### Screening crystals of space group P-4m2 for a target volume per atom

Goal: find one of 17 crystals of space group P-4m2 with a volume per atom of 27.00 Å³, within 0.60 Å³. Candidates are calculated one by one with PBE in VASP. The table lists the mean atomic mass of each candidate. These values are already known.

```
candidate,mean atomic mass (u)
Na2InAuP2,70
LaY3Al8,52
Mn3NiN,48
LuZnAlC2,58
LuAlSnC2,69
HfSn3O8,55
HfNbO4,56
Mn2Co3Pt3,109
TiAlAs2,56
RbScNiN2,43
TiSnO4,38
La2CuHgSb4,129
Al4Cu11Ag,57
Ba3Sr3Ge2S2,88
YNbO4,41
ScZnAlC2,32
Sc2Cu3Ru3C2,61
```

The search relies on a rule for crystals of space group P-4m2. From earlier results, those with a higher mean atomic mass mostly show a larger volume per atom.

The first candidate is Mn3NiN. Its volume per atom comes out as 11.15 Å³.

This falls short. The next candidate, Mn2Co3Pt3, has a higher mean atomic mass of 109 u. Its result is 13.28 Å³.

The result is below the target. Next is La2CuHgSb4, whose mean atomic mass is higher, at 129 u. It gives 26.73 Å³.

This is the crystal the search looked for.